At which pressure does the lattice parameter c of Si2Ge (Cm) reach 9.155 Å? A deviation of 0.010 Å is allowed. The runs use Tersoff in LAMMPS 22 Jul 2025. The settings at which a calculation may be performed are restricted to 0, 2, 4 and 6 GPa.

The first run is at 0 GPa. It gives 9.258 Å. So far the result was too high. It is known that pressure usually shortens the lattice parameters. That pointed to 4 GPa as the next setting. The run gave 9.133 Å. One result is above the target, the other below. They come from 0 GPa and 4 GPa. The next run is at 2 GPa, and it yields 9.192 Å. The available settings cannot reach 9.155 Å. The target lies between the results of the neighbours 2 GPa and 4 GPa. Each result is outside the tolerance. The nearer one belongs to 4 GPa: 9.133 Å. On a straight line, the target would be reached at about 3.3 GPa.